Dependence of the volume per atom of MgI2 (R-3m) on biaxial strain in the (0001) plane

For MgI2 (R-3m), the biaxial strain in the (0001) plane is sought that gives a volume per atom of 32.7 Å³ to within 0.1 Å³. Each setting is evaluated with SevenNet-l3i5+D3(BJ) in SevenNet 0.13.0. Runs can be carried out at -2.4, -1.6, -0.8 and 0 %, and at no other settings.

The search begins at 0 %, where the result is 33.9 Å³. It is known that stretching a crystal usually gives it more volume. With the current value too high, the search therefore continues at -1.6 %, where the result is 33.1 Å³.

Drawing a straight line through the two most recent results puts the target near -2.40 %. The closest setting that can be used, -2.4 %, yields 32.7 Å³. The result is close enough to the target value of 32.7 Å³, so the search ends after three runs.